## Ba3Nb2O8 (R-3m): the strain along [1-100] under uniaxial stress needed for a target density

The aim is the strain along [1-100] under uniaxial stress at which the density of Ba3Nb2O8 (R-3m) comes to 4.921 g/cm³, within 0.006 g/cm³. The runs use MACE-MPA-0 in MACE 0.3.16. No setting other than 0, +1.5, +3 and +4.5 % can be run.

The first run, at 0 %, gives 5.048 g/cm³.

The value so far is too high. Since stretching a crystal usually lowers its density, the next run uses +3 %, which gives 4.962 g/cm³.

By a linear estimate the target lies at about +4.4 %. The run at +4.5 %, the nearest setting, gives 4.922 g/cm³.

That result meets the target of 4.921 g/cm³ within the tolerance. The search stops after three runs.